To find the pressure at which La2O3 (P-3m1) attains a Grüneisen parameter of 1.497, within 0.030, we performed a series of PBEsol calculations with Quantum ESPRESSO. Since runs are possible only at 0, 2, 4, 6 and 8 GPa, the answer is restricted to these values.

An initial calculation at 0 GPa yields 1.982. With the first run at the edge of the range giving too high a value, the search could continue in one direction only, and the run at 4 GPa then gave 1.653. From a linear estimate through the previous two runs, the target should lie at about 5.9 GPa. The closest setting that can be used is 6 GPa, and it gives 1.569. The straight line defined by the last two results crosses the target at approximately 7.7 GPa, so the next run was made at 8 GPa, the nearest available setting. It yields 1.482. This value lies within the tolerance, so the search was complete after four runs.

All calculations referred to in the preceding paragraphs are gathered in the table below, listed chronologically.

| pressure (GPa) | Grüneisen parameter at 300 K |
|---|---|
| 0 | 1.982 |
| 4 | 1.653 |
| 6 | 1.569 |
| 8 | 1.482 |